We look for a crystal with a maximum zone-centre phonon frequency without LO shift of 322 cm⁻¹, within 30 cm⁻¹, among 12 crystals that contain caesium. Candidates are calculated one at a time with PBEsol, using Quantum ESPRESSO.

For each candidate, the volume per atom has been calculated before. These values are collected in the table below.

```
candidate,structure,volume per atom (Å³)
CsPbBrCl2,P4/mmm,37.1
CsPbBr3,I4/mcm,39.2
CsKBr2,P-3m1,40.2
Cs2HgS2O6,R-3m,17.8
Cs2NaScCl6,Fm-3m,28.2
Cs2RbInF6,Fm-3m,20.9
Cs2PtC2,P-3m1,28.0
Cs2NaLaCl6,Fm-3m,32.5
CsRbNiF6,F-43m,18.1
CsAlS2,Fd-3m,32.3
Cs2IF,P4/mbm,39.2
CsLiTe,P4/nmm,33.8
```

Since earlier results for crystals that contain caesium mostly pair a larger volume per atom with a lower maximum zone-centre phonon frequency without LO shift, the volume per atom of each candidate serves as a guide to its maximum zone-centre phonon frequency without LO shift.

We start with Cs2PtC2, which gives 1815 cm⁻¹. The result is above the target. We therefore move to a crystal with a larger volume per atom, namely CsKBr2 (40.2 Å³), which gives 124 cm⁻¹. That is too low. A candidate with a smaller volume per atom is needed, so CsPbBrCl2 (37.1 Å³) comes next and gives 127 cm⁻¹. The result is below the target. We therefore move to a crystal with a smaller volume per atom, namely CsLiTe (33.8 Å³), which gives 311 cm⁻¹. This is the crystal the search was looking for.